Calculations with PBE, run in VASP, were set up to find the biaxial strain in the (11-20) plane at which the density of Zn2TeSe (P3m1) reached 5.27 g/cm³, give or take 0.01 g/cm³. Only a fixed set of settings was available for the simulations: -0.75, 0, +0.75 and +1.5 %.

The initial run was made at +1.5 % and gave 5.17 g/cm³.

The value so far was too low. Since stretching a crystal usually lowers its density, the next run used +0.75 %, which gave 5.22 g/cm³.

The last two runs, joined by a straight line, pointed to roughly 0.00 %. At 0 %, the closest setting on offer, the result was 5.27 g/cm³.

This matched 5.27 g/cm³ closely enough, and the search was complete.